# Finding the biaxial strain in the (001) plane that gives AlInAs2 (P-4m2) a target elastic constant C33

The target is an elastic constant C33 of 85.6 GPa for AlInAs2 (P-4m2), with a tolerance of 0.7 GPa. We vary the biaxial strain in the (001) plane and compute each setting with PBEsol in Quantum ESPRESSO. Runs are possible only at 0, +0.75, +1.5 and +2.25 %, and the search therefore stays within this set.

We start at 0 % and obtain 90.5 GPa. The first run uses the outermost setting and returns a value that is too high, so every remaining candidate lies on one side of it. The next run uses +1.5 % and gives 81.0 GPa. The last two runs define a line that meets the target at roughly +0.77 %. We take the nearest setting, +0.75 %, and get 85.7 GPa. That meets the tolerance, so no further run is needed.